A search over the pressure for a desired volume per atom in AlBN2 (Pmmn)

Calculations with rev-vdW-DF2 in VASP are used to find the pressure at which the volume per atom of AlBN2 (Pmmn) matches 8.980 Å³, with a tolerance of 0.040 Å³. Runs were possible at 0, 1.5, 3 and 6 GPa only, and the discussion below is confined to these settings.

Beginning at 0 GPa, the first run returns 9.484 Å³. At 1.5 GPa, the calculation gives 9.207 Å³. This setting was selected because the preceding value was too high and because pressure lowers the volume per atom. The straight line defined by the last two results crosses the target at roughly 2.7 GPa. The run at 3 GPa, the nearest setting, gives 8.991 Å³. As this value is within the tolerance of the target, the search is concluded, having required three runs in total.

The table that follows records each run in turn, from the first to the last.

| pressure (GPa) | volume per atom (Å³) |
|---|---|
| 0 | 9.484 |
| 1.5 | 9.207 |
| 3 | 8.991 |